A target formation energy among crystals that contain boron

Target: a formation energy of 0.2648 eV/atom, with a tolerance of 0.0400 eV/atom, from a pool of 10 crystals that contain boron. We calculate candidates one by one with SevenNet-0 in SevenNet 0.13.0.

Here is the mean nearest-neighbour distance of each candidate, as found in earlier calculations.

| candidate | mean nearest-neighbour distance (Å) |
|---|---|
| Ga3BP4 (P-43m) | 2.1609 |
| Ta5B6 (Cmmm) | 2.1025 |
| ScNb2VB4 (P1) | 2.0936 |
| ScAlB2N4 (P3m1) | 1.6729 |
| YSc2B2N5 (Immm) | 1.8827 |
| Al2InBSb3P (Amm2) | 2.3460 |
| Al2BBiO6 (C2) | 1.6431 |
| InBN2 (P-4m2) | 1.8009 |
| Sc3NiBC3 (Cm) | 1.8844 |
| Al2B3Sb5 (Imm2) | 2.3680 |

In earlier results for crystals that contain boron, the formation energy was mostly higher where the mean nearest-neighbour distance was larger. This tells us which candidate to try next.

For YSc2B2N5, the first candidate, the formation energy is -0.5419 eV/atom. Too low. We move to a larger mean nearest-neighbour distance and take Ga3BP4, with 2.1609 Å, which gives -0.3138 eV/atom. Below the target, so a larger mean nearest-neighbour distance is next: Al2B3Sb5 with 2.3680 Å. Result: 0.2488 eV/atom. So this crystal is the one we were looking for.